The task is to find the pressure at which Li (bcc) has a product of resistivity and mean free path of 8.1 ×10⁻¹⁶ Ω m². A deviation of 0.1 ×10⁻¹⁶ Ω m² is allowed. Each run uses PBE in VASP. Only a fixed set of settings is available. These are 0, 1, 2 and 4 GPa.

The first setting tried is 2 GPa. It yields 8.7 ×10⁻¹⁶ Ω m². We are above the target. With one run, the trend is unknown. The next run is at 1 GPa and gives 9.0 ×10⁻¹⁶ Ω m². A straight line through the last two runs reaches the target at about 4.0 GPa. The nearest available setting is 4 GPa. It gives 8.1 ×10⁻¹⁶ Ω m². This value is close enough to the target. No further runs are needed.